## Solution: a crystal among crystals that contain magnesium with a set band gap

We search 10 crystals that contain magnesium for a band gap of 1.406 eV, allowing 0.100 eV. The candidates are calculated one after another with PBEsol+D3(BJ), using VASP. The geometry of each crystal was taken from a previous relaxation with PBE. For all candidates, the mean atomic mass is known in advance:

```
candidate   structure  mean atomic mass (u)
MgZnSe2          P3m1                    62
Mg6ZnO7          R-3m                    23
MgZn4CdO6        P3m1                    41
MgZn4SnO6        P3m1                    42
MgO         rock salt                    20
MgHg2Te2Se      I-4m2                   127
Mg2Zn3O5          R3m                    32
Mg6ZnSe7         R-3m                    55
Mg6Te2SeS3       P31m                    48
Mg6ZnS7          R-3m                    31
```

For crystals that contain magnesium, earlier results show that mean atomic mass and band gap mostly move in opposite directions: a higher mean atomic mass usually means a smaller band gap. The choice follows from this. We begin with Mg6ZnO7. Its band gap comes out as 3.231 eV. This is too high, so the next candidate should have a higher mean atomic mass: MgZnSe2, with 62 u. It gives 1.438 eV. MgZnSe2 meets the target with 1.438 eV, after two runs.